**Identifying a crystal of specified product of resistivity and mean free path among crystals of space group R-3m that contain nitrogen**

Calculations with r2SCAN, performed in the unnamed code for one candidate at a time, are used to find which of 11 crystals of space group R-3m that contain nitrogen has a product of resistivity and mean free path of 12.4 ×10⁻¹⁶ Ω m² to within 0.9 ×10⁻¹⁶ Ω m².

The volume per atom of each candidate is known from earlier calculations and is listed below.

| candidate | volume per atom (Å³) |
|---|---|
| ScTiN2 | 10.297 |
| InCu2N | 13.501 |
| YHfN2 | 12.877 |
| LuZrN2 | 12.540 |
| Ti2AlN | 13.177 |
| Sr2N | 29.800 |
| ZrHfN2 | 11.835 |
| Lu3N2 | 16.537 |
| Al2PN | 11.830 |
| Ca2N | 23.935 |
| Mg2Ni3N | 11.475 |

Earlier results for crystals of space group R-3m that contain nitrogen show that those with a larger volume per atom mostly have a larger product of resistivity and mean free path. This guides the choice of candidates. For Al2PN, the first candidate, the product of resistivity and mean free path comes out as 15.6 ×10⁻¹⁶ Ω m². As the result exceeds the target, the next candidate should have a smaller volume per atom. ScTiN2, at 10.297 Å³, is chosen and yields 9.7 ×10⁻¹⁶ Ω m². The last two results, joined by a straight line, point to a volume per atom of about 10.999 Å³. Calculation for the nearest remaining candidate, Mg2Ni3N with 11.475 Å³, returns 11.6 ×10⁻¹⁶ Ω m². Accordingly, this is the crystal sought, and the search is concluded.